## Determination of the share of Sc replaced by Al at which ScRu (CsCl type) attains a specified volume per atom

Calculations with PET-MAD-S 1.6 in UPET 0.3.1 are carried out at several values of the share of Sc replaced by Al until the volume per atom of ScRu (CsCl type) lies within 0.200 Å³ of 14.231 Å³. Calculations are available at the following settings only: 0, 33.3, 66.7 and 100 %.

The initial run is made at 0 % and gives 16.312 Å³.

At the extreme setting used first, the value was too high. This leaves only the settings on one side to be tried. The run at 66.7 % gives 14.336 Å³.

This falls within the tolerance of the target, so the search ends.